Locating the share of Te replaced by Se at which Li2YSbTe4 (P2/m) reaches a target volume per atom

The question here is at which share of Te replaced by Se the volume per atom of Li2YSbTe4 (P2/m) reaches 26.5 Å³, within 0.3 Å³. We answer it with PBEsol calculations in the unnamed plane-wave code. Only the settings 0, 25, 50, 75 and 100 % can be computed, and the search is restricted to these values.

At 0 %, the first calculation gives 27.5 Å³. Because the first run already sat at the end of the range and came out too high, every remaining setting lies on one side of it. We therefore continued with 25 % and obtained 26.3 Å³. Since this is within the tolerance, we stop here. Interpolation between the runs puts exactly 26.5 Å³ at roughly 20.8 %.